The goal here is to find, among 13 crystals that contain lithium, a crystal with a maximum zone-centre phonon frequency without LO shift of 3504.03 cm⁻¹, within 20.00 cm⁻¹. Each candidate is calculated separately with PW91 in SIESTA. For each candidate we already have the mean nearest-neighbour distance from previous calculations:

```
candidate           mean nearest-neighbour distance (Å)
Li2CuO2 (Immm)                                   1.9685
CaLiAlF6 (P312)                                  1.9102
LiZnAlF6 (P312)                                  1.8857
Li5Zr2 (R-3m)                                    2.7460
LiRhO2 (R-3m)                                    2.1116
LiHg (CsCl type)                                 2.8239
NaLiCu2Se2 (P4mm)                                2.6652
Na3LiBr4 (P-43m)                                 2.7147
Li2TaNbO6 (R-3)                                  2.0026
Li4H3IO3 (P2_1/m)                                1.5042
Li2Sc (I4/mmm)                                   2.8847
Li2MgSb (P6_3/mmc)                               2.7989
Na3LiI4 (P-43m)                                  2.9461
```

For crystals that contain lithium, a larger mean nearest-neighbour distance has mostly gone together with a lower maximum zone-centre phonon frequency without LO shift in earlier results, and this helps us decide which candidate to try.

1. A first calculation for CaLiAlF6 gives 556.18 cm⁻¹.
2. The value lies below the target. We therefore choose a crystal with a smaller mean nearest-neighbour distance, namely Li4H3IO3 (1.5042 Å), which gives 3508.04 cm⁻¹.

That is close enough to 3504.03 cm⁻¹, and the search among the crystals is complete.